For In4AsP3 (Cm), we ask which biaxial strain in the (010) plane gives a band gap of 0.72 eV, with a tolerance of 0.01 eV, and answer it with r2SCAN runs in GPAW. The crystal structures were relaxed beforehand with PBEsol. Runs can be performed at -1, -0.5, 0, +0.5 and +1 %, but not at any intermediate setting.

A first run at 0 % gives 0.80 eV. This is too high, and one run does not show which way to go, so we try -1 %, which gives 0.85 eV.

We reverse direction and run at +0.5 %, obtaining 0.73 eV. This is within the tolerance, so the search ends here after three runs.

Below is a summary of every run so far, listed in the order they were done.

```
strain (%)	band gap (eV)
0	0.80
-1	0.85
0.5	0.73
```